Calculations with LDA in SIESTA were run on one candidate at a time to find which of 9 sheets that contain indium had an effective hole mass of 3.30 mₑ, within 0.10 mₑ. Structural relaxation had been done earlier with r2SCAN+D3(BJ), and those structures were used as input.

Values of minimum direct gap for each candidate, taken from earlier calculations, were as follows.

| candidate | form | minimum direct gap (eV) |
|---|---|---|
| GaInSe2 | single layer | 1.638 |
| GaIn3Te4 | 3 layers | 0.659 |
| In2TeSe | single layer | 1.443 |
| InTe | single layer | 1.510 |
| Ga3In3Te2Se4 | single layer | 1.278 |
| In2Se3 | single layer | 1.281 |
| In2SeS | 3 layers | 0.901 |
| InSe | 4 layers | 1.367 |
| Ga3InSe4 | 2 layers | 1.305 |

Earlier results for sheets that contain indium showed that those with a larger minimum direct gap mostly had a larger effective hole mass. This guided the choice of candidates. The first calculation, for In2SeS, gave 2.80 mₑ. The result was below the target, so the next candidate had a larger minimum direct gap. This was Ga3In3Te2Se4 (1.278 eV), which gave 0.26 mₑ. Ga3In3Te2Se4 went against the expected trend, moving the result away from the target. Since minimum direct gap did not account for this alone, the search continued. To bring the value up toward the target, GaInSe2 was taken next for its larger minimum direct gap of 1.638 eV. The result was 3.23 mₑ. This crystal met the tolerance, and the search ended with it. In total, three runs were made.